The question is which strain along [0001] under uniaxial stress brings the phonon-limited resistivity at 300 K of ScTe (NiAs type) to 49.3 μΩ cm, within 0.1 μΩ cm. Calculations with PBEsol in the unnamed code answer it. The available settings are -2.4, -1.2, 0, +1.2 and +2.4 %. No others can be run.

At 0 %, the first result is 48.0 μΩ cm. This undershoots the target. A second setting, −1.2 %, tests the direction. The result is 47.3 μΩ cm. A straight line through the last two results points to roughly +2.2 %. The next run uses +2.4 %, the nearest setting. It yields 49.3 μΩ cm. This is within the tolerance. The search ends.